# A crystal with a target formation energy among crystals that contain aluminium

The question is which of 9 crystals that contain aluminium has a formation energy of -0.69 eV/atom, within 0.04 eV/atom. I calculated the formation energy one candidate at a time with LDA in SIESTA 5.4.2. From earlier calculations I already had the volume per atom of each candidate:

\begin{tabular}{lrr}
\hline
candidate & structure & volume per atom (Å³) \\
\hline
YAl3B2N6 & Cm & 10.31 \\
AlInP2 & Pmc2\_1 & 22.50 \\
AlGa3In4N8 & Pm & 12.98 \\
TiNbAlC & P-3m1 & 13.78 \\
Al3Si & P6\_3/mmc & 15.34 \\
AlB4PN4 & R3m & 7.72 \\
Zr2HfTi3Al2Ni & Amm2 & 17.17 \\
AlGa2SbAs2 & P3m1 & 24.46 \\
AlGaSbP & Pm & 24.01 \\
\hline
\end{tabular}

For crystals that contain aluminium, earlier results show that those with a larger volume per atom mostly have a higher formation energy, so I used that to guide the choice. I began with Al3Si. Its formation energy comes out at 0.10 eV/atom. This is too high, so a crystal with a smaller volume per atom is next: YAl3B2N6, with 10.31 Å³. It gives -1.37 eV/atom. A linear estimate from the last two results gives a volume per atom of roughly 12.64 Å³, so I went with AlGa3In4N8 (12.98 Å³), the closest left, and got -0.69 eV/atom. So this crystal is the answer, after three runs.